### Looking for the right formation energy among crystals that contain boron

The search is for one of 12 crystals that contain boron with a formation energy of -0.17 eV/atom, give or take 0.03 eV/atom. Each candidate is calculated in turn with revPBE in GPAW 26.7.0. Previous calculations provide a starting point: the volume per atom of each candidate, shown here.

```json
[
  {"candidate": "W2SiB", "structure": "P-6m2", "volume per atom (Å³)": 13.311},
  {"candidate": "Al2GaB3P3N3", "structure": "P31m", "volume per atom (Å³)": 12.010},
  {"candidate": "AlGa2B3P3N3", "structure": "P31m", "volume per atom (Å³)": 12.197},
  {"candidate": "B2SbAs", "structure": "P3m1", "volume per atom (Å³)": 16.318},
  {"candidate": "HfTiB2", "structure": "Pmc2_1", "volume per atom (Å³)": 12.072},
  {"candidate": "GaBP2", "structure": "P3m1", "volume per atom (Å³)": 16.559},
  {"candidate": "B2PN", "structure": "P3m1", "volume per atom (Å³)": 8.984},
  {"candidate": "InBAsP", "structure": "R3m", "volume per atom (Å³)": 20.268},
  {"candidate": "ScB2", "structure": "P6/mmm", "volume per atom (Å³)": 10.173},
  {"candidate": "B6AsP2N3", "structure": "P31m", "volume per atom (Å³)": 9.307},
  {"candidate": "MgNi3B", "structure": "Pm-3m", "volume per atom (Å³)": 11.782},
  {"candidate": "GaBAs2", "structure": "R3m", "volume per atom (Å³)": 19.150}
]
```

For crystals that contain boron, earlier results show that volume per atom and formation energy tend to rise together: a larger volume per atom mostly means a higher formation energy. We use this to pick the next candidate.

1. B6AsP2N3 goes first, and its formation energy comes out at -0.01 eV/atom.
2. That is too high, so the next pick has a smaller volume per atom: B2PN, at 8.984 Å³. It gives -0.15 eV/atom.

So this is the crystal we set out to find, and it took two runs to get there.